ThOs2Si2 (I4/mmm): finding the strain along [001] under uniaxial stress that gives a chosen volume per atom

Using r2SCAN in VASP 6.6.1, I searched for the strain along [001] under uniaxial stress that brings the volume per atom of ThOs2Si2 (I4/mmm) to 17.58 Å³, within 0.02 Å³. Runs can be done at -1.5, 0, +1.5 and +3 % and at no other setting.

I started at 0 %, which gave 17.44 Å³. The current value is too low. Stretching a crystal usually gives it more volume, so I chose +3 % as the next setting. It gave 17.70 Å³.

The last two runs put the target at about +1.6 % on a straight line. At +1.5 %, the nearest available setting, I got 17.57 Å³. Since this lies within the tolerance, no further runs were needed. The search took three runs in total.